To identify which of 9 crystals of space group Amm2 that contain nitrogen has a formation energy of -0.5726 eV/atom within 0.0300 eV/atom, we calculate the candidates one at a time with r2SCAN+SOC in the unnamed plane-wave code.

For every candidate, the mean atomic mass is already known and appears in the following table.

| candidate | mean atomic mass (u) |
|---|---|
| Ta5Nb3N8 | 81 |
| Ta5Mo3N8 | 82 |
| Zr3Ta5N8 | 81 |
| ZrNbW2N2 | 97 |
| Hf3Ta5N8 | 97 |
| Ta5V3N8 | 73 |
| ZrW2MoN2 | 97 |
| ZrTiW2N2 | 89 |
| ZrVW2N2 | 90 |

The choice follows a trend from earlier results for crystals of space group Amm2 that contain nitrogen: those with a higher mean atomic mass mostly show a higher formation energy.

1. Starting with ZrTiW2N2, we find a formation energy of -0.7107 eV/atom.
2. Being below the target, this points to a crystal with a higher mean atomic mass, and ZrNbW2N2, at 97 u, yields -0.5973 eV/atom.

The result identifies this crystal as the one sought.